# Identifying a candidate with the required formation energy among crystals that contain indium

Using MACE with MACE-MPA-0, the formation energy is calculated for candidates from 12 crystals that contain indium, one at a time, until one reaches −2.242 eV/atom within 0.090 eV/atom.

The candidates and their volume per atom, as obtained in earlier calculations, are tabulated below.

| candidate | volume per atom (Å³) |
|---|---|
| In3Ni (P4/mmm) | 21.47 |
| ScAlGaInS6 (R3) | 19.97 |
| GaIn2N3 (Cm) | 14.55 |
| In2CdSe4 (Aem2) | 30.58 |
| GdScIn (P6_3/mmc) | 26.46 |
| NbInO4 (Cmmm) | 12.96 |
| ScInO3 (R32) | 12.65 |
| NaInO (P4_222) | 22.09 |
| AlInBAs3 (P3m1) | 22.32 |
| GaInAsP (I-4m2) | 25.18 |
| HfIn2Cu2SnO8 (Imm2) | 13.32 |
| AlInAg2Se4 (Ama2) | 27.21 |

For crystals that contain indium, previous results indicate that the formation energy is mostly higher where the volume per atom is larger, and the search makes use of this.

The search starts with AlInBAs3, which gives 0.046 eV/atom.

Since the result is above the target, ScInO3 is chosen next for its smaller volume per atom of 12.65 Å³. Its result is −2.683 eV/atom.

Drawing a straight line through the two latest results gives a volume per atom of about 14.21 Å³. GaIn2N3, with 14.55 Å³, is the nearest of those remaining and gives −0.106 eV/atom.

A straight line through the two most recent results gives an estimated volume per atom of 12.98 Å³ for the target. NbInO4, whose volume per atom of 12.96 Å³ is the nearest available, gives −2.298 eV/atom.

With this the search is complete after four runs: this is the crystal required.